**Identification of a crystal with a given band gap among crystals that contain germanium**

Among 10 crystals that contain germanium, one with a band gap of 0.46 eV, within 0.09 eV, was sought. The band gap was calculated for one candidate at a time with Quantum ESPRESSO at the LDA level. All structures had been relaxed previously, using PBEsol. The following table lists the candidates together with their known mean atomic mass.

| candidate | mean atomic mass (u) |
|---|---|
| HfSiGeSnO8 (C2) | 44 |
| CaAl2Ge2 (P-3m1) | 48 |
| MgNi2Ge (Heusler) | 54 |
| HfGeO4 (P-4m2) | 53 |
| GeSnO4 (C2) | 43 |
| TiCo6SiGe5 (P6mm) | 61 |
| NiPtGe (I-4m2) | 109 |
| Au2GeS3 (Fdd2) | 94 |
| Si11Ge (P3m1) | 32 |
| GeS (Pnma) | 52 |

Earlier results for crystals that contain germanium show that those with a higher mean atomic mass mostly have a smaller band gap. This is used to guide the choice of candidates.

HfSiGeSnO8 was calculated first, yielding a band gap of 3.25 eV.

A result above the target was obtained, so NiPtGe was selected, having a higher mean atomic mass of 109 u. The calculation gave 0.00 eV.

Drawing a straight line through the previous two results pointed to a mean atomic mass of about 100 u. Among those left, Au2GeS3 (94 u) was closest. Its result was 0.55 eV.

This crystal meets the tolerance and is recorded as the result of the search, which required three runs.